Searching among sheets that contain selenium for a chosen minimum direct gap

Which of 11 sheets that contain selenium has a minimum direct gap of 1.334 eV, within 0.040 eV? To answer this, LDA calculations are run in GPAW 26.7.0 on one candidate after another. Earlier calculations give the mean nearest-neighbour distance for each candidate, as shown in the following table.

```
candidate                        form  mean nearest-neighbour distance (Å)
HfRe2MoSe4S4             single layer                                2.418
ScInSe3                  single layer                                2.629
ScGe2SbSe5               single layer                                2.701
BiAsTeSe2     turned 180°, Te over Bi                                2.801
In4TeSeS2                single layer                                2.549
WTeSe         turned 180°, Se over Te                                2.573
HfSeS          turned 180°, Se over S                                2.551
GeSe          turned 180°, Ge over Ge                                2.520
SbAsTeSe2                single layer                                2.737
PbSb2Te2Se2              single layer                                2.906
GeBi2Te2Se2              single layer                                2.865
```

Earlier results suggest a useful rule for sheets that contain selenium: where the mean nearest-neighbour distance is larger, the minimum direct gap is mostly smaller. The search followed this rule in choosing candidates.

The search begins with ScGe2SbSe5, for which the calculation gives 0.683 eV. With the result too low, GeSe is chosen next for its smaller mean nearest-neighbour distance of 2.520 Å. It gives 1.532 eV. By a linear estimate from the last two runs, the target lies at a mean nearest-neighbour distance of about 2.562 Å. The calculation for the nearest remaining candidate, HfSeS with 2.551 Å, gives 1.326 eV. At 1.326 eV, HfSeS falls within the tolerance, and it is taken as the answer. In all, three runs were needed.